Using SIESTA at the PBEsol level, we calculate the minimum direct gap of 11 crystals that contain gallium one at a time until a value of 0.835 eV, within 0.070 eV, is found.

The volume per atom of each candidate, known from earlier calculations, is listed below.

<table>
<tr><th>candidate</th><th>structure</th><th>volume per atom (Å³)</th></tr>
<tr><td>AlGaIn2N4</td><td>Cm</td><td>13.3</td></tr>
<tr><td>GaCuS2</td><td>R-3m</td><td>19.3</td></tr>
<tr><td>Al2GaP3</td><td>P3m1</td><td>20.6</td></tr>
<tr><td>LiGaO2</td><td>P4/mmm</td><td>8.5</td></tr>
<tr><td>AlGaInSb3</td><td>Pmm2</td><td>31.2</td></tr>
<tr><td>GaInAsP</td><td>Pmm2</td><td>24.3</td></tr>
<tr><td>Ga3InB4O12</td><td>R32</td><td>9.5</td></tr>
<tr><td>KNaGa2Te4</td><td>I422</td><td>29.6</td></tr>
<tr><td>Ga3InP4</td><td>P3m1</td><td>21.7</td></tr>
<tr><td>GaAgSnS4</td><td>I-4</td><td>23.3</td></tr>
<tr><td>GaCu2BSe4</td><td>I-4</td><td>19.6</td></tr>
</table>

The choice of candidates is guided by the observation, from earlier results for crystals that contain gallium, that a larger volume per atom tends to coincide with a smaller minimum direct gap. We begin with Ga3InB4O12, for which the minimum direct gap is 2.643 eV. As this exceeds the target, a crystal with a larger volume per atom is chosen next: KNaGa2Te4, with 29.6 Å³, which gives 0.453 eV. A linear estimate based on the two latest results gives a volume per atom of about 26.1 Å³. The closest remaining crystal, GaInAsP (24.3 Å³), yields 0.323 eV. The calculation for GaInAsP runs against the rule of thumb, moving away from the target, so the volume per atom cannot be the only guide. We continue with the remaining candidates. With the value too low, a smaller volume per atom is sought, and GaCuS2 (19.3 Å³) is selected. It returns 1.457 eV. A straight line through the last two results places the target at a volume per atom of about 22.0 Å³. Of the remaining candidates, Ga3InP4 (21.7 Å³) comes closest and gives 0.831 eV. Agreement with 0.835 eV is achieved within the tolerance, identifying this crystal as the one sought.